### Matching a required density of states near the Fermi level across crystals of space group Pmmm that contain silicon

Among 14 crystals of space group Pmmm that contain silicon, the crystal with a density of states near the Fermi level of 0.483 states/eV per atom, within 0.009 states/eV per atom, was searched for by calculating candidates individually with PBE in GPAW. For each candidate the mean atomic mass is already available, and the values are listed below.

| candidate | mean atomic mass (u) |
|---|---|
| Zr2SiGe | 70.79 |
| HfTi2VSi4 | 54.69 |
| ZrHfSi2 | 81.47 |
| Ti3TaSi2Ge2 | 65.75 |
| Ta2NbVSi4 | 77.26 |
| V4Si3Ge | 45.08 |
| Cu3Pt3Si2 | 104.01 |
| Ti3NbSi4 | 43.61 |
| Ti2TaNbSi4 | 60.24 |
| Ti3VSi2Ge2 | 49.50 |
| Hf2SiGe | 114.42 |
| Ti3NbSi2Ge2 | 54.74 |
| Zr2TiNbSi4 | 54.45 |
| HfNbSiGe | 93.03 |

In previous work on crystals of space group Pmmm that contain silicon, crystals with a higher mean atomic mass were found for the most part to have a lower density of states near the Fermi level. This observation informed the order in which candidates were examined.

The first candidate, Hf2SiGe, gave a density of states near the Fermi level of 0.456 states/eV per atom.

Since the value was too low, Cu3Pt3Si2 was calculated next, its mean atomic mass of 104.01 u being lower. The result was 0.489 states/eV per atom.

This crystal thus satisfies the target of 0.483 states/eV per atom and concludes the search.